### Matching a wanted substitution energy within a set of nitrogen-doped crystals that contain oxygen

We look for a substitution energy of 5.20 eV, within 0.05 eV, among 10 nitrogen-doped crystals that contain oxygen. Each candidate is calculated separately. The method is PBE, the program Quantum ESPRESSO. The table shows the change in volume per atom for each candidate. These values come from earlier calculations.

```json
[
  {"candidate": "MgZnO2", "crystal structure": "R-3m", "defect": "N-doped, cell of 28 atoms", "change in volume (%)": 0.406},
  {"candidate": "LaBO3", "crystal structure": "P2_1/m", "defect": "N-doped, cell of 30 atoms", "change in volume (%)": 0.585},
  {"candidate": "ZrCd2O4", "crystal structure": "spinel", "defect": "N-doped, cell of 28 atoms", "change in volume (%)": 0.313},
  {"candidate": "BaTiO3", "crystal structure": "Amm2", "defect": "N-doped, cell of 30 atoms", "change in volume (%)": 1.343},
  {"candidate": "La2O3", "crystal structure": "P-3m1", "defect": "N-doped, cell of 30 atoms", "change in volume (%)": 0.598},
  {"candidate": "HfO2", "crystal structure": "P2_1/c", "defect": "N-doped, cell of 24 atoms", "change in volume (%)": 0.717},
  {"candidate": "Ba2LaCu3O7", "crystal structure": "Pmmm", "defect": "N-doped, cell of 26 atoms", "change in volume (%)": 0.043},
  {"candidate": "Zr3O", "crystal structure": "R-3c", "defect": "N-doped, cell of 32 atoms", "change in volume (%)": 0.116},
  {"candidate": "SrGePbO4", "crystal structure": "P2_12_12_1", "defect": "N-doped, cell of 28 atoms", "change in volume (%)": 0.266},
  {"candidate": "Li2PdP2O7", "crystal structure": "Imma", "defect": "N-doped, cell of 24 atoms", "change in volume (%)": -2.695}
]
```

The change in volume per atom helps us here. In earlier results for nitrogen-doped crystals that contain oxygen, crystals with a larger change in volume per atom mostly also had a higher substitution energy.

1. First we calculate N-doped ZrCd2O4. Its substitution energy is 4.94 eV.
2. Too low. We need a larger change in volume per atom, so we take N-doped LaBO3 (0.585 %). It gives 5.17 eV.

With this crystal the search is complete.